We seek, among 9 films that contain thorium, a crystal with an electron affinity of 3.30 eV to within 0.05 eV. Each candidate is calculated in turn with PBEsol, using the unnamed plane-wave code. Previous calculations have already established the mean nearest-neighbour distance of the candidates, and these values are listed here.

\begin{tabular}{lrrr}
\hline
candidate & crystal structure & film & mean nearest-neighbour distance (Å) \\
\hline
ThSiO4(100) & I4\_1/amd & 10.7 Å & 1.7497 \\
ThSbTe(100) & P4/nmm & 8.8 Å & 3.1143 \\
ThPdSn(110) & half-Heusler & 9.5 Å & 2.7842 \\
ThTi2O6(010) & C2/m & 3.8 Å & 1.8566 \\
ThSeO(100) & P4/nmm & 4.0 Å & 2.5106 \\
ThHfAg2P2O2(100) & – & 8 Å, Hf at the surface & 2.3199 \\
ThHfSi2O8(100) & I-4m2 & 3.4 Å & 1.7215 \\
ThZrAg2P2O2(100) & – & 8 Å, Zr at the surface & 2.3236 \\
ThNa2F6(10-10) & P-62m & 5.2 Å & 2.2488 \\
\hline
\end{tabular}

Earlier results for films that contain thorium show that those with a larger mean nearest-neighbour distance mostly have a larger electron affinity as well, and this guides the choice among the candidates.

A first calculation, for ThSbTe(100), gives 3.95 eV. Since the result exceeds the target, we turn to a smaller mean nearest-neighbour distance and take ThPdSn(110), with 2.7842 Å, which gives 3.36 eV. Being too high, this points towards a smaller mean nearest-neighbour distance. The candidate ThSeO(100), with a mean nearest-neighbour distance of 2.5106 Å, gives 3.29 eV. This meets the target 3.30 eV within the tolerance, and the search among the crystals concludes after three runs.